At which biaxial strain in the (0001) plane does the in-plane stress of AuSn (NiAs type) come to -2.0 GPa, within 0.3 GPa? Calculations with HSE06 in the unnamed code are used to answer this. Results can be obtained for -2.4, -1.2, +1.2 and +2.4 %, and for no setting in between or beyond.

At +2.4 %, the first calculation gives 2.8 GPa. The value so far is too high. Since more stretching needs more tensile stress, the next setting is +1.2 %, which gives 1.6 GPa. From a straight line through the two latest points, the target lies at about -2.4 %. At -2.4 %, the nearest setting, the result is -4.1 GPa. The last two runs define a straight line that meets the target at about -1.1 %. Running at the nearest available setting, -1.2 %, gives -2.0 GPa. The result lies close enough to the target of -2.0 GPa, so no further run is needed.